Using PBE+D3(BJ) in SIESTA 5.4.2, we look for the pressure at which Si3P4 (P6_3/m) has a change in volume per atom of -1.2 %, give or take 0.1 %. The workflow supports runs at 0.5, 1, 1.5 and 2 GPa and at no other settings.

At 2 GPa, the first run gives -2.4 %.

A first run at the outermost setting gave a value that was too low. The only way to go from there is toward the other end, so we tried 1.5 GPa next and got -1.8 %.

A straight line through the last two runs reaches the target at about 1.00 GPa. The nearest available setting is 1 GPa, which gives -1.2 %.

That is within the tolerance, so the search stops here.

All of the runs mentioned above are gathered in the following table, in the order they were made.

```
pressure (GPa)  change in volume (%)
2                               -2.4
1.5                             -1.8
1                               -1.2
```